Which of 10 crystals of space group P3m1 that contain iodine has a minimum optical phonon frequency of 34 cm⁻¹, within 2 cm⁻¹? Candidates are calculated one by one, using PET-OMat-S in UPET. The following table gives the known mean atomic mass for every candidate.

```
candidate  mean atomic mass (u)
LuCuIN                     94.9
Co2IN                      64.7
Zn2AsI                     83.1
MnCdPI                     81.3
Ba2SbI                    130.8
MgZnPI                     61.9
CuAuI2                    128.6
CoNiPI                     68.9
Ca2SbI                     82.2
Mg2AsI                     62.6
```

For crystals of space group P3m1 that contain iodine, previous results indicate that the minimum optical phonon frequency is mostly lower where the mean atomic mass is higher. The choice of the next candidate follows this trend.

The first candidate is CoNiPI, with a minimum optical phonon frequency of 82 cm⁻¹.

Being too high, this points towards a higher mean atomic mass. The candidate CuAuI2, with a mean atomic mass of 128.6 u, gives 22 cm⁻¹.

This is below the target, so a crystal with a lower mean atomic mass was chosen next: LuCuIN, whose mean atomic mass is 94.9 u. It gives 38 cm⁻¹.

Outcome: no match found. The guiding rule, taken together with the results so far, places the mean atomic mass of the required crystal between 94.9 u and 128.6 u. No untried candidate lies in that interval. Closest result recorded: LuCuIN, with 38 cm⁻¹.